At what biaxial strain in the (0001) plane does the volume per atom of Hg2SeS (P3m1) come to 27.3 Å³, within 0.1 Å³? Calculations with r2SCAN+D4 in VASP answer this. The available settings are limited to -3.6, -2.4, -1.2 and 0 %.

The first run, at 0 %, gives 27.6 Å³.

Our current value is too high, and stretching a crystal usually gives it more volume. The search therefore moves to -1.2 %, which gives 27.2 Å³. This lies within the tolerance around the target of 27.3 Å³, and the search stops after two runs.